So for ZnS (wurtzite), we're looking for the thickness of a film with (10-10) faces where the electron affinity comes out at 3.80 eV, within 0.01 eV. The runs are LDA, done in Quantum ESPRESSO 7.5. Runs are possible at 6.5, 9.7, 13 and 16.2 Å. That's the full list.

First run: 13 Å. Result: 3.85 eV.

The value is too high. To see which way it moves, we need a second run. At 9.7 Å it's 3.80 eV.

That is close enough to 3.80 eV. The search is done after two runs.